The aim is to find the biaxial strain in its plane at which PtGe2Se3S3 (single layer) has a mean nearest-neighbour distance of 2.449 Å, to within 0.001 Å. Each run uses PBE in GPAW. Calculations are available only at 0, +0.5, +1 and +2 %.

Run one is made at 0 % and gives 2.447 Å. The value so far is too low. Since stretching a crystal usually moves its atoms apart, the next setting is +0.5 %. It gives 2.452 Å. The search ends without a match. Settings 0 % and +0.5 % are neighbours, and their results bracket the target of 2.449 Å. Neither is within the tolerance. The nearest result is 2.447 Å, from 0 %. Linear interpolation places the target at about +0.20 %.